### Identification of a crystal with a prescribed work function among films that contain aluminium

Among 8 films that contain aluminium, a crystal with a work function of 4.37 eV within 0.03 eV is sought. The candidates are calculated one after another with PBEsol in GPAW 26.7.0.

Earlier calculations provide the mean nearest-neighbour distance for each candidate, as summarized below.

| candidate | crystal structure | film | mean nearest-neighbour distance (Å) |
|---|---|---|---|
| Al2CuRu(110) | Cmme | 4.3 Å | 2.480 |
| AlGa(100) | C2/m | 14.2 Å | 2.832 |
| AlRu2Mo(110) | Heusler | 4.3 Å | 2.473 |
| Cr2AlB2(100) | Cmmm | 7.3 Å | 2.001 |
| AlNi3(111) | Cu3Au type | 6.1 Å | 2.456 |
| Al2Cu(100) | C2/m | 11.9 Å | 2.552 |
| Y2AlSi2(100) | Immm | 8.1 Å | 2.653 |
| YAlSi(110) | Cmcm | 7.4 Å | 2.677 |

For films that contain aluminium, it is known from earlier results that the work function is mostly smaller where the mean nearest-neighbour distance is larger. This relation served as a guide in the search. The first crystal examined is Y2AlSi2(100), and its work function is 3.69 eV. This result is too low, so a crystal with a smaller mean nearest-neighbour distance is taken next: AlNi3(111), with a mean nearest-neighbour distance of 2.456 Å. It gives 4.93 eV. From a straight line through the last two points, the target is expected near a mean nearest-neighbour distance of 2.545 Å. Among those remaining, Al2Cu(100) (2.552 Å) is nearest, and its calculation gives 4.16 eV. A straight line through the last two results places the target at a mean nearest-neighbour distance of about 2.526 Å. Of the remaining candidates, Al2CuRu(110) comes nearest (2.480 Å) and gives 4.72 eV. After four runs, the search was concluded without a match. A mean nearest-neighbour distance between 2.480 Å and 2.552 Å is indicated for the sought crystal by the guiding rule and the data collected, but no untried candidate lies within that range. The nearest result was that of Al2Cu(100), 4.16 eV.